I wanted to find, among 11 films with (11-20) faces, one with a surface energy of 1.76 J/m² give or take 0.03 J/m². Each candidate was calculated in turn with EAM in LAMMPS.

I collected the mean nearest-neighbour distance of the candidates from earlier calculations in this table:

```
candidate        crystal structure   film  mean nearest-neighbour distance (Å)
FeCoPt(11-20)                 P3m1  4.0 Å                                 2.49
AlCuAg(11-20)                 P3m1  5.6 Å                                 2.59
NiPd(11-20)                   R-3m  5.3 Å                                 2.52
Al3Co(11-20)                  R-3m  8.4 Å                                 2.49
Al4NiCu2(11-20)                R3m  5.5 Å                                 2.57
Al3Ag(11-20)                 P-6m2  4.3 Å                                 2.73
TaCo2Cu(11-20)                P3m1  5.3 Å                                 2.46
CoCu(11-20)                WC type  6.2 Å                                 2.47
AlNiCu2(11-20)                P3m1  8.0 Å                                 2.52
Ag3Au(11-20)                  R-3m  4.3 Å                                 2.74
AlCu2Ag2(11-20)                R3m  7.0 Å                                 2.62
```

For films with (11-20) faces, earlier results show that those with a larger mean nearest-neighbour distance mostly have a lower surface energy, so I used that to guide the choice.

I began with Al4NiCu2(11-20). Its surface energy comes out at 1.27 J/m².

The value is too low, so TaCo2Cu(11-20) is tried next for its smaller mean nearest-neighbour distance of 2.46 Å. It gives 1.78 J/m².

That matches 1.76 J/m², so this is the crystal I was after, found in two runs.